Which pressure gives BaO (NiAs type) a mean nearest-neighbour distance of 2.6119 Å, within 0.0070 Å? Calculations with PET-OMAD-S, carried out in UPET 0.3.1, settle this. Calculations are available only at 0, 4, 8, 12 and 16 GPa.

The first setting tried is 0 GPa. It gives 2.7238 Å. Because pressure usually brings the atoms closer together, the search can respond to a value that is too high in a definite way. It continues with 4 GPa. That run gives 2.6784 Å.

The last two runs define a straight line that meets the target at roughly 9.9 GPa. The setting 8 GPa lies closest to this. It gives 2.6418 Å. Fitting a straight line through the last two runs suggests about 11.3 GPa. At 12 GPa, the nearest available setting, the value is 2.6109 Å. This lies within the tolerance of the target, and the search ends.

The table below lists all runs described above. They appear in the order in which they were made.

```
pressure (GPa)	mean nearest-neighbour distance (Å)
0	2.7238
4	2.6784
8	2.6418
12	2.6109
```